Which pressure gives Zr4HfO10 (R-3m) a mean nearest-neighbour distance of 2.2040 Å? The tolerance is 0.0030 Å. Runs with MACE-MPA-0 in MACE settle this. The permitted settings are 0, 5, 10, 15 and 20 GPa. Runs at other settings are not possible.

Starting at 0 GPa gives a value of 2.2163 Å. The result up to now is too high. The relevant fact is that pressure usually brings the atoms closer together. This points toward 10 GPa. At 10 GPa the value is 2.1891 Å. A straight line through the last two runs reaches the target at about 4.5 GPa. The nearest available setting is 5 GPa. It gives 2.2021 Å. This lies within the tolerance, and the search ends.